# Searching films with (11-20) faces that contain germanium for a target electron affinity

Among 12 films with (11-20) faces that contain germanium, one with an electron affinity of 3.39 eV, within 0.05 eV, was searched for by calculating candidates one by one with PBEsol in Quantum ESPRESSO 7.5.

As a starting point, the following table gives the band gap of each candidate from earlier calculations.

```
candidate          crystal structure              film  band gap (eV)
GeTe(11-20)                      R3m             4.2 Å          0.380
Ge(11-20)                   P6_3/mmc  10.0 Å, H-capped          1.066
GePb4Te4Se(11-20)                R3m             6.6 Å          0.464
CdGeN2(11-20)                   P3m1             6.6 Å          0.230
GeSnTeS(11-20)                   R3m             8.2 Å          0.651
Si3Ge2Sn(11-20)                 P3m1   4.0 Å, H-capped          1.970
Ge5Te2Se2S(11-20)                R3m             8.0 Å          0.566
SiGe(11-20)                     P3m1   3.9 Å, H-capped          2.070
GeSb2Se4(11-20)                 R-3m             7.6 Å          0.583
Ge3C(11-20)                      R3m             3.6 Å          0.488
Si2GeC(11-20)                    R3m             3.5 Å          0.851
Ge3Sn(11-20)                     R3m   4.2 Å, H-capped          1.598
```

Among films with (11-20) faces that contain germanium, a larger band gap has mostly gone with a smaller electron affinity in earlier results. The search was guided by this relation.

For GeSnTeS(11-20), the first candidate, the calculated electron affinity is 4.05 eV. With the value above the target, we turned to Ge(11-20), whose band gap is larger at 1.066 eV, giving 3.39 eV. No other candidates were needed, because this crystal meets the target of 3.39 eV within the tolerance.